Setting the minimum direct gap of BN (zinc blende) through the shear strain between [110] and [001]

At which shear strain between [110] and [001] does the minimum direct gap of BN (zinc blende) reach 8.688 eV, within 0.020 eV? We answer this with LDA calculations in CP2K. Only the settings 0, +0.75, +1.5 and +2.25 % can be used.

At 0 %, the first run gives 8.819 eV. The search started at an end of the range. That result is too high. The remaining settings all lie on one side. We run +0.75 % next and obtain 8.696 eV. The result meets the target of 8.688 eV within the tolerance. The search ends after two runs.